### On the choice of pressure that gives InB7N8 (Cmm2) a desired lattice parameter b

This section follows a search for the pressure that gives InB7N8 (Cmm2) a lattice parameter b of 12.1685 Å, within 0.0800 Å, the lattice parameter b being calculated with LDA in CP2K. The calculations, however, can be carried out only at the settings 0, 2, 4 and 8 GPa, and the answer must therefore be sought among these values.

The search opens with a run at 0 GPa, which gives 12.7310 Å. It is known that pressure usually shortens the lattice parameters. With the current value too high, this fixes the side on which the search must continue, and the run with 4 GPa returned 11.7442 Å.

Drawing a straight line through the last two points, one expects the target near 2.3 GPa. The run at 2 GPa, the nearest setting to this, yields 12.1329 Å. With this value inside the tolerance, the search comes to an end.